### Worked example: choosing from crystals that contain tin by volume per atom

Worked exercise: from a list of 13 crystals that contain tin, identify one with a volume per atom of 11.2 Å³, give or take 0.6 Å³. The calculations use LDA in SIESTA and are done one by one. We start from the following table, which gives the known mean atomic mass of each candidate.

| candidate | mean atomic mass (u) |
|---|---|
| ZrSi2SnSO7 (Cm) | 34 |
| SnS2 (I4/m) | 61 |
| SiGe2SnO8 (Cmm2) | 35 |
| HfSnO4 (Pmn2_1) | 60 |
| NbVSn2O8 (Immm) | 42 |
| Al2SnO5 (Cmcm) | 32 |
| TiSnO4 (I-4m2) | 38 |
| HfSnO4 (Cmmm) | 60 |
| Mo3SnTe7Se (P3m1) | 115 |
| SnPb2O3 (P2_1/m) | 97 |
| Cu2ZnSnS4 (Ama2) | 55 |
| CaSnO3 (R3m) | 41 |
| CaSn3Te4 (Pm-3m) | 113 |

For crystals that contain tin, earlier results indicate that the volume per atom is mostly larger where the mean atomic mass is higher. We let this steer the search.

The first candidate is SnS2, whose volume per atom comes out at 26.5 Å³. Since the value is too high, we choose Al2SnO5, with a lower mean atomic mass of 32 u, and obtain 10.9 Å³. With this result we have found the crystal sought, and the search ends.